A density of 6.00 g/cm³, within 0.07 g/cm³, is sought among 13 crystals that contain bismuth. For this purpose, the candidates are calculated individually with VASP 6.6.1 at the rev-vdW-DF2 level.

Known values of the mean atomic mass are collected for every candidate in the table below.

<table>
<tr><th>candidate</th><th>structure</th><th>mean atomic mass (u)</th></tr>
<tr><td>GeSnBi4S8</td><td>C2/m</td><td>91.70</td></tr>
<tr><td>Bi2S3</td><td>R-3m</td><td>102.83</td></tr>
<tr><td>GeSnBi4Se8</td><td>C2/m</td><td>118.50</td></tr>
<tr><td>GeBi2Te4</td><td>I-4m2</td><td>143.00</td></tr>
<tr><td>Bi2Se2S</td><td>R-3m</td><td>121.59</td></tr>
<tr><td>Mn2BiBr</td><td>R3m</td><td>99.69</td></tr>
<tr><td>GeBi4Te7</td><td>P-3m1</td><td>150.15</td></tr>
<tr><td>In2BiBr</td><td>P-6m2</td><td>129.63</td></tr>
<tr><td>ZnPbBiI</td><td>P-6m2</td><td>152.12</td></tr>
<tr><td>Bi2TeSe2</td><td>C2/m</td><td>140.70</td></tr>
<tr><td>Bi3SbS6</td><td>Cm</td><td>94.11</td></tr>
<tr><td>BiSb3S6</td><td>R3m</td><td>76.66</td></tr>
<tr><td>Bi4Te3SeS2</td><td>Cm</td><td>136.18</td></tr>
</table>

For crystals that contain bismuth, a higher mean atomic mass has been found in earlier results to go mostly with a higher density, and the selection was guided accordingly.

A first calculation is performed for Bi2S3 and yields a density of 6.55 g/cm³. With the result above the target, GeSnBi4S8 is selected next for its lower mean atomic mass of 91.70 u. This yields 6.08 g/cm³. A crystal with a lower mean atomic mass is required because the result lies above the target. BiSb3S6, with a mean atomic mass of 76.66 u, is calculated next and gives 5.14 g/cm³. No further candidate was identified. On the basis of the calculated values and the rule applied throughout the search, a mean atomic mass between 76.66 u and 91.70 u would be required, and no untried crystal lies in this range. The closest value obtained was 6.08 g/cm³, for GeSnBi4S8.